### Biaxial strain in the (010) plane and the strain normal to the plane of Rb2TeO3 (C2/m): locating a target value

We want the strain normal to the plane of Rb2TeO3 (C2/m) to be -0.67 %, within 0.10 %. The question is which biaxial strain in the (010) plane gives this. Calculations with PET-OMAD-S in UPET answer it. The runs can be done at -2, -1, +1 and +2 %. No other settings are possible.

The first setting is -1 %. The value there is 0.63 %. The value so far is too high. We know that a crystal that is stretched in a plane usually gets thinner across it. So the next setting is +2 %, on the side this points to. It gives -1.18 %. A linear estimate from the last two runs gives about +1.2 %. The nearest available setting is +1 %. There we get -0.64 %. The result lies within the tolerance. We are done after three runs.